Calculations with PBEsol in VASP 6.6.1 are carried out at several values of the thickness of a film with (001) faces until the minimum direct gap of TiO2 (I4_1/amd) lies within 0.006 eV of 1.767 eV. Calculations are available at the following settings only: 7.2, 9.6, 11.9 and 14.3 Å.

The initial run is made at 7.2 Å and gives 1.894 eV.

At the extreme setting used first, the value was too high. This leaves only the settings on one side to be tried. The run at 11.9 Å gives 1.784 eV.

Further along in the same direction, at 14.3 Å, the result is 1.766 eV.

The result meets the target within the tolerance, and the search stops here, after three runs.

The complete sequence of runs is tabulated below.

| thickness (Å) | minimum direct gap (eV) |
|---|---|
| 7.2 | 1.894 |
| 11.9 | 1.784 |
| 14.3 | 1.766 |